## On locating a prescribed density among crystals of space group Pm-3n

The aim is to identify, among 17 crystals of space group Pm-3n, one with a density of 10.56 g/cm³ within 0.30 g/cm³. The candidates are calculated one after the other with PBE in the unnamed code.

The candidates are listed below together with their mean atomic mass, which is already known.

```
candidate  mean atomic mass (u)
Hf3Ge                    152.03
Ti3Ir                     83.96
Nb3Au                    118.92
V3Ir                      86.26
Nb3Bi                    121.92
Mo3Si                     78.98
MgNi3O4                   33.05
Ta3Au                    184.95
Ga3Au                    101.53
Cr3Si                     46.02
V3Au                      87.45
ZnPd3O4                   56.08
Zr3Au                    117.66
Nb3Si                     76.70
MgO                       20.15
Nb3Ir                    117.73
ZnNi3O4                   38.18
```

The selection makes use of the observation, from earlier results for crystals of space group Pm-3n, that a higher mean atomic mass is mostly accompanied by a higher density.

For the first candidate, V3Au, the calculation gives 10.06 g/cm³.

Since the value falls short of the target, a candidate with a higher mean atomic mass is chosen, namely Ga3Au (101.53 u). The calculation yields 9.04 g/cm³.

Against the expectation from the rule of thumb, the value for Ga3Au lies further from the target. It follows that the mean atomic mass is not all that matters, and further candidates are examined. To raise the result, a crystal with a higher mean atomic mass is required, and Nb3Bi, with 121.92 u, is selected. It gives 10.44 g/cm³.

With this, the crystal that was sought has been found.